The goal is a mean nearest-neighbour distance of 2.444 Å for TaCo3Ni3Mo (Pm), with a tolerance of 0.002 Å. We vary the biaxial strain in the (001) plane and calculate each case with PBEsol in SIESTA. The available settings are limited to -2.25, -1.5, -0.75 and 0 %. Other settings cannot be computed.

The first run, at -0.75 %, gives 2.456 Å.

Here the result is too high. Since stretching a crystal usually moves its atoms apart, we can tell where to look rather than guess. The next run uses -1.5 %, and it yields 2.445 Å. The result lies within the tolerance, so no further runs are needed.